Screening films that contain sulfur for a wanted ionisation energy

The question is which of 9 films that contain sulfur has an ionisation energy of 6.436 eV, within 0.070 eV. The ionisation energy is calculated for one candidate at a time with r2SCAN in the unnamed code. Before these calculations, the structures had been relaxed with a different method, PBEsol.

The table below lists the band gap of each candidate, as known from earlier calculations.

| candidate | crystal structure | film | band gap (eV) |
|---|---|---|---|
| TaInSe2S2(001) | P2_1/c | 9.5 Å | 0.3 |
| Zn2Cd2TeS3(11-20) | P3m1 | 8.1 Å | 2.0 |
| Pb4TeSe2S(110) | P4mm | 15.4 Å | 0.6 |
| Zn3Hg2S5(11-20) | R3m | 7.8 Å | 1.8 |
| ZnS(11-20) | R3m | 7.6 Å | 3.2 |
| MgZn2CdS4(11-20) | P3m1 | 9.8 Å | 2.8 |
| WPbS4(001) | I4_1/a | 7.8 Å | 1.1 |
| CsAg3S2(100) | C2/m | 14.6 Å | 0.8 |
| Zn2Sn2SO5(001) | – | 12 Å, S at the surface | 0.7 |

Earlier results for films that contain sulfur suggest that a larger band gap usually goes with a higher ionisation energy, and we use that to guide the choice.

For the first calculation I took CsAg3S2(100). The result is 4.045 eV. That falls short, so the next candidate is MgZn2CdS4(11-20), with a larger band gap of 2.8 eV. Its result is 6.253 eV. The linear estimate from the last two results is a band gap of roughly 3.0 eV. ZnS(11-20), with 3.2 eV, is the closest of those left, and its result is 6.414 eV. So ZnS(11-20) is the answer, with 6.414 eV. In total this needed three runs.